### Crystals of space group P-4m2 selected by bulk modulus

Calculations with PBE in VASP 6.6.1, carried out for one candidate at a time, are used to find which of 9 crystals of space group P-4m2 has a bulk modulus of 88 GPa within 4 GPa.

The mean nearest-neighbour distance of every candidate is known from earlier calculations and is given in the following table.

```
candidate,mean nearest-neighbour distance (Å)
Hg2PbP2,2.85
Mg4Te3S,2.70
B2PN,1.74
Al2AsN,2.10
GaInN2,2.04
Ge3C,2.19
GaBAs2,2.24
CdPbAs2,2.70
Ga4Sb2AsP,2.53
```

In earlier work on crystals of space group P-4m2, crystals with a larger mean nearest-neighbour distance were mostly found to have a lower bulk modulus. The search uses this tendency to select candidates.

Calculated first, Hg2PbP2 has a bulk modulus of 56 GPa. The value lies below the target. The search therefore moves to Mg4Te3S, with a smaller mean nearest-neighbour distance of 2.70 Å, and obtains 38 GPa. The calculation for Mg4Te3S contradicts the rule of thumb, moving the result away from the target. Other factors besides the mean nearest-neighbour distance play a role, and the search continues. A result below the target calls for a crystal with a smaller mean nearest-neighbour distance. The next candidate, GaBAs2 (2.24 Å), gives 87 GPa. This crystal is therefore the one sought, and the search ends.